### Screening films with (001) faces that contain platinum for a target work function

Which of 12 films with (001) faces that contain platinum has a work function of 4.9 eV, within 0.1 eV? To find out, the work function is calculated with PBE in SIESTA 5.4.2, one candidate at a time. Each candidate's mean nearest-neighbour distance has been calculated before, and those values are collected below.

```
candidate       crystal structure                     film  mean nearest-neighbour distance (Å)
Pd3Pt2(001)                     –  10 Å, Pt at the surface                                2.760
Pd2Pt4Mo3(001)                  –  12 Å, Pd at the surface                                2.737
Zn3AlPt2(001)                   –   7 Å, Al at the surface                                2.515
Zn3CdPt2(001)                   –   7 Å, Cd at the surface                                2.564
VPt2(001)                    Immm                   12.6 Å                                2.700
Ni2Pt4Mo3(001)                  –  12 Å, Ni at the surface                                2.634
Ag2Pt4Mo3(001)                  –  12 Å, Ag at the surface                                2.725
Zn3HgPt2(001)                   –   7 Å, Hg at the surface                                2.580
ZnPt(001)                       –   7 Å, Pt at the surface                                2.575
Pt2Mo(001)                      –  12 Å, Pt at the surface                                2.735
Ni2PtSi3(001)                   –   8 Å, Pt at the surface                                2.315
AuPt3(001)                   C2/c                    6.9 Å                                2.754
```

For films with (001) faces that contain platinum, previous calculations show that those with a larger mean nearest-neighbour distance usually also have a larger work function, and the search makes use of this trend.

The first candidate is Pt2Mo(001), and its work function comes out at 5.1 eV. That is too high, so the next candidate should have a smaller mean nearest-neighbour distance: VPt2(001), with 2.700 Å. It gives 4.9 eV. This is within the tolerance of the target value, so this crystal is the answer.